At which biaxial strain in the (001) plane does the minimum optical phonon frequency of Ca2Ti2MnO8 (C2/m) come to 110 cm⁻¹, within 2 cm⁻¹? PBEsol calculations in the unnamed plane-wave code were used to find out. Runs were restricted to -1, 0, +1 and +2 %.

The search started at 0 %, which gave 100 cm⁻¹. This was too low. With only one run, the direction was not yet known, so a second run was made at +1 %. It gave 86 cm⁻¹. The last two runs, joined by a straight line, indicated about −0.7 %. At −1 %, the closest available, the result was 110 cm⁻¹. The tolerance was met, and the search ended here.